Which of 12 crystals of space group P4/mmm has a mean nearest-neighbour distance of 3.0086 Å, within 0.0300 Å? We calculated the mean nearest-neighbour distance with LDA in CP2K 2026.2, one candidate at a time. The candidates and their previously known mean atomic mass are as follows.

| candidate | mean atomic mass (u) |
|---|---|
| SnPb3Te3S | 144 |
| CuScO2 | 35 |
| Al2NiCu | 44 |
| TlCu4Se3 | 87 |
| Mg2ZnHgO4 | 47 |
| TiInP2 | 56 |
| ZnPbBi2 | 173 |
| Ge2TeSe | 88 |
| Y6GaPbC2 | 83 |
| CaZr2PbO6 | 53 |
| LaPbS2 | 103 |
| SnPbTeS | 121 |

Earlier results establish a tendency within crystals of space group P4/mmm: those with a higher mean atomic mass mostly have a larger mean nearest-neighbour distance. The candidates were chosen with this in mind.

The search started with CuScO2, whose mean nearest-neighbour distance comes out as 2.0068 Å.

Since the result is too low, SnPb3Te3S, whose mean atomic mass is higher at 144 u, was calculated next, giving 3.0189 Å.

With the tolerance met, this crystal is identified as the one sought.